Calculations with PBE in VASP are used to find the biaxial strain in the (001) plane that gives Zr3HfO8 (P1) a mean nearest-neighbour distance of 2.0897 Å, with a tolerance of 0.0030 Å. Runs are available at -4.5, -3, -1.5 and 0 % and at no intermediate or further settings.

Starting at -4.5 %, the calculated value is 2.0297 Å. So far the result is too low. From physics, stretching a crystal usually moves its atoms apart. Accordingly, -3 % was run next, and it gave 2.0479 Å.

Drawing a straight line through the last two points puts the target near +0.4 %. The run at 0 %, the nearest available setting, gives 2.0914 Å. Since this is close enough to 2.0897 Å, the search is complete.